### Ba2HgB2O6 (R-3m): setting the mean nearest-neighbour distance by means of pressure

This section describes a search for the pressure that brings the mean nearest-neighbour distance of Ba2HgB2O6 (R-3m) to 1.7374 Å, within 0.0030 Å. All runs use PBE in Quantum ESPRESSO 7.5. Runs can be carried out at 0, 4, 8 and 12 GPa only.

An initial calculation at 0 GPa yields 1.7424 Å.

The present value is too high. As pressure usually brings the atoms closer together, the appropriate next setting is 8 GPa. The calculation at this setting gives 1.7171 Å.

The runs at 0 GPa and 8 GPa fall on opposite sides of the target. The next run, at 4 GPa between them, gives 1.7286 Å.

The workflow reports no setting within the tolerance. The target of 1.7374 Å falls between the results for the adjacent settings 0 GPa and 4 GPa. The smaller deviation occurs at 0 GPa, which gives 1.7424 Å, and a straight-line interpolation between the two results reaches the target at about 1.4 GPa.